We look for the pressure at which CdPbS2 (P3m1) has a mean nearest-neighbour distance of 2.5773 Å, within 0.0030 Å, and run PBEsol calculations in Quantum ESPRESSO 7.5 to find it. We can run the calculations only at 0, 1, 2, 3 and 4 GPa.

Starting at 2 GPa, we obtain 2.5621 Å. So far the result is too low. We know that pressure usually brings the atoms closer together, so the next run uses 0 GPa and gives 2.5943 Å. Fitting a straight line to the last two runs puts the target near 1.1 GPa. We take 1 GPa, the closest setting, which yields 2.5774 Å. This lies within the tolerance, so the search stops here after three runs.

Here are all of these runs in one table, in the order we ran them.

| pressure (GPa) | mean nearest-neighbour distance (Å) |
|---|---|
| 2 | 2.5621 |
| 0 | 2.5943 |
| 1 | 2.5774 |